Crystals of the CsCl type with a chosen density of states near the Fermi level

Search among 8 crystals of the CsCl type for a density of states near the Fermi level of 0.261 states/eV per atom, within 0.030 states/eV per atom. Each density of states near the Fermi level is calculated separately, with PBE+D3(BJ) in GPAW. Earlier calculations give the volume per atom of each candidate:

| candidate | volume per atom (Å³) |
|---|---|
| LuHg | 23.528 |
| LuAg | 21.735 |
| LuAu | 21.286 |
| ZnAg | 15.235 |
| LuMg | 24.620 |
| CdAg | 18.271 |
| LaMg | 29.599 |
| AlSn | 21.662 |

Earlier data on crystals of the CsCl type help here. Those with a larger volume per atom tend to have a higher density of states near the Fermi level. So the volume per atom points to the next candidate. First candidate: LaMg, giving 1.003 states/eV per atom. Since the result is too high, the next candidate has a smaller volume per atom. This is CdAg, with 18.271 Å³. Its result: 0.251 states/eV per atom. The result is within the tolerance. The search ends with this crystal.